## Dependence of the band gap of SiO2 (C222_1) on strain along [010] under uniaxial stress

To locate the strain along [010] under uniaxial stress that brings the band gap of SiO2 (C222_1) to 5.479 eV (tolerance 0.005 eV), we carried out a series of PBEsol calculations with VASP 6.6.1. Calculations are available only at the following settings: 0, +1.5, +3 and +4.5 %.

At 0 %, the calculation gives 5.579 eV. The first run used the extreme setting and returned a value that was too high. This left settings on a single side of it, of which +1.5 % was tried next. The result was 5.578 eV. Since the last step was in the correct direction but insufficient, we continued to +3 %, which gives 5.559 eV. The value approached the target but did not reach it. A run further along, at +4.5 %, gives 5.479 eV. The result is within the tolerance, so no further runs were required.